## Finding the right biaxial strain in the (0001) plane for a chosen density in CuAuSn2 (P3m1)

At which biaxial strain in the (0001) plane does the density of CuAuSn2 (P3m1) reach 9.51 g/cm³, within 0.02 g/cm³? Calculations with optB88-vdW in SIESTA 5.4.2 can answer this. Runs were possible at a fixed set of settings only. These were -3.6, -2.4, -1.2 and 0 %.

The first run is at -2.4 %. It gives 9.79 g/cm³. It is known that stretching a crystal usually lowers its density. With the value too high, the search turns to 0 %. The result there is 9.51 g/cm³. This is close enough to the target of 9.51 g/cm³. The search stops after two runs.